# Screening crystals of four elements by mean nearest-neighbour distance

Our goal is a mean nearest-neighbour distance of 2.501 Å, within 0.020 Å, among 13 crystals of four elements. We compute the mean nearest-neighbour distance of one candidate after another with PET-OMAD-S in UPET.

Below we list the mean atomic mass of the candidates, known beforehand.

| candidate | mean atomic mass (u) |
|---|---|
| GaIn2SbAs4 (I-4) | 90 |
| AlIn4As2P3 (Cm) | 73 |
| Li2PbPN (P4/mmm) | 53 |
| TiTaNb2Al8 (Cm) | 53 |
| Ga3SbAsP (Cm) | 73 |
| In6AsPN4 (P3m1) | 71 |
| BiAs3Te4Se2 (Imm2) | 110 |
| ZnCd2SeS2 (I-4m2) | 72 |
| Mg2NiAgSb2 (P-4m2) | 76 |
| AlGa3Sb2As2 (Cmm2) | 79 |
| Al2B3P4N (Cm) | 22 |
| Zn8Te4Se3S (I-4m2) | 81 |
| Mg4TeSeS2 (R3m) | 46 |

The choice follows a trend seen in earlier results for crystals of four elements. Those with a higher mean atomic mass mostly have a larger mean nearest-neighbour distance.

We begin the search with GaIn2SbAs4 and obtain 2.561 Å. Since the value lies above the target, we move to a lower mean atomic mass and take AlGa3Sb2As2, at 79 u. It yields 2.523 Å. We need a lower value, so we choose AlIn4As2P3, with a lower mean atomic mass of 73 u. Its result is 2.499 Å. With this crystal the search is complete after three runs, since it is the one we are looking for.